### Adjusting pressure to reach a specified Fermi velocity in TiSi (Cmmm)

Which pressure gives TiSi (Cmmm) a Fermi velocity of 4.84 ×10⁵ m/s, to within 0.01 ×10⁵ m/s? This is determined by calculations with r2SCAN in VASP 6.6.1. Calculations are limited to 0, 2.5, 5 and 7.5 GPa.

At 0 GPa, the result is 4.61 ×10⁵ m/s. Because the first run sat at the edge of the range and its value was too low, the search can only move in one direction. 2.5 GPa is next and yields 4.68 ×10⁵ m/s. From the last two runs, a linear estimate gives roughly 8.2 GPa. The closest setting that can be used is 7.5 GPa. It yields 4.84 ×10⁵ m/s. This matches the target within tolerance. Three runs in total.